## Screening films that contain oxygen for a target ionisation energy

The aim is to find, among 12 films that contain oxygen, one with an ionisation energy of 5.3 eV, within 0.2 eV. We calculate the ionisation energy for one candidate at a time with RPBE in Quantum ESPRESSO. For the structures, we relied on a prior relaxation with PBEsol.

The band gap of every candidate is already known from earlier calculations:

| candidate | crystal structure | film | band gap (eV) |
|---|---|---|---|
| HfO2(100) | Pca2_1 | 10.4 Å | 4.413 |
| Al3GaO6(0001) | – | 9 Å, Ga at the surface | 3.994 |
| TiO2(110) | I4_1/amd | 6.7 Å | 2.289 |
| CaO(001) | – | 14 Å, Ca at the surface | 2.802 |
| NbNO(010) | P2_1/c | 10.0 Å | 0.741 |
| Ca2MgO3(001) | – | 14 Å, Mg at the surface | 2.978 |
| YVO4(110) | I4_1/amd | 10.1 Å | 2.814 |
| ZrHfO4(110) | I4_1/a | 7.1 Å | 3.655 |
| ZrO2(001) | P2_1/c | 10.4 Å | 3.672 |
| MgZnO2(11-20) | R3m | 9.7 Å | 2.054 |
| Ag2O(111) | Pn-3m | 10.9 Å | 0.446 |
| SrCa2O3(001) | – | 14 Å, Sr at the surface | 1.692 |

In earlier results for films that contain oxygen, the ones with a larger band gap have mostly had a higher ionisation energy too. We use this to pick the next candidate.

The first candidate is ZrO2(001), with an ionisation energy of 6.9 eV.

Since that is too high, we pick TiO2(110), whose band gap is smaller at 2.289 eV. Its result is 6.4 eV.

Too high. We move to a smaller band gap and try SrCa2O3(001) (1.692 eV), which gives 2.8 eV.

The last two results, joined by a straight line, point to a band gap near 2.107 eV. Of the remaining crystals, MgZnO2(11-20) fits best (2.054 eV). Its result is 5.4 eV.

MgZnO2(11-20) comes out at 5.4 eV, close enough to 5.3 eV. In all, the search needed four runs.